We are given 10 films with (10-10) faces and wish to find one whose net spin moment per atom lies within 0.050 μB of 0.592 μB. The net spin moment per atom is computed for a single candidate at a time, with PBE in VASP 6.6.1. Earlier calculations have provided the mean nearest-neighbour distance for every candidate. These are collected in the following table.

```
candidate        crystal structure                     film  mean nearest-neighbour distance (Å)
MnCdTe2(10-10)               P-3m1                    7.3 Å                                2.861
FeTe(10-10)              NiAs type                    7.1 Å                                2.543
Cr3Sb2As(10-10)                  –  10 Å, As at the surface                                2.656
CoRh(10-10)              NiAs type                    6.9 Å                                2.521
MnZn3O4(10-10)                   –  11 Å, Mn at the surface                                1.965
Ni2Pd(10-10)             CdI2 type                   11.4 Å                                2.464
CoPt(10-10)                   R-3m                    4.7 Å                                2.479
MnSb(10-10)              NiAs type                    7.1 Å                                2.700
Mn3Bi2As(10-10)                  –  11 Å, As at the surface                                2.743
Zn3CuO4(10-10)                   –  11 Å, Cu at the surface                                1.939
```

We are guided by earlier results for films with (10-10) faces: within this group, a larger mean nearest-neighbour distance mostly goes with a larger net spin moment per atom.

We begin with Mn3Bi2As(10-10), and its net spin moment per atom is found to be 1.792 μB. Since the value is too high, we choose MnZn3O4(10-10), with a smaller mean nearest-neighbour distance of 1.965 Å, and obtain 0.619 μB. That matches the target of 0.592 μB, so this crystal is the one sought.